## Selecting one of the crystals that contain arsenic by its minimum direct gap

The question is which of the 9 crystals that contain arsenic reaches a minimum direct gap of 2.6 eV within 0.1 eV. Each candidate gets its own calculation with HSE06@PBE in GPAW 26.7.0. The geometries come from an earlier relaxation with r2SCAN. The mean atomic mass of each candidate is already known:

```
candidate          mean atomic mass (u)
KAs4ClO6 (P6/mmm)                 39.19
YAsO4 (I4_1/amd)                  37.97
MgAg2HgAs2S6 (P1)                 65.24
As2O3 (P-3m1)                     39.57
Si3As3N (P6_3/m)                  46.15
Sr2ZnAs2 (I4/mmm)                 78.09
AlGaAsP (R3m)                     50.65
AlIn5As2P4 (P3m1)                 72.90
CdAg2HgAs2S6 (P1)                 72.58
```

Earlier results for crystals that contain arsenic show that a higher mean atomic mass mostly goes with a smaller minimum direct gap. This guides the choice among the candidates.

The search starts with Sr2ZnAs2. The result is 1.3 eV. The value is too low. So the next pick is MgAg2HgAs2S6, whose mean atomic mass is lower, at 65.24 u. It gives 2.6 eV. Its value meets the target of 2.6 eV. This is the crystal that was looked for.